Finding the biaxial strain in the (001) plane that gives Sn6Te3Se2S (C2/m) a chosen mean nearest-neighbour distance

We want the mean nearest-neighbour distance of Sn6Te3Se2S (C2/m) to come to 2.973 Å, within 0.001 Å, and ask which biaxial strain in the (001) plane achieves this. The answer comes from PBEsol calculations in VASP. The choice is restricted to -1, 0, +1 and +2 %, since these are the only settings at which a run can be made.

We begin at +1 % and obtain 2.983 Å. So far the value is too high. Physics gives a clear hint here: stretching a crystal usually moves its atoms apart. Following that hint, we move to 0 % and obtain 2.974 Å. This meets the tolerance, and no further runs are needed.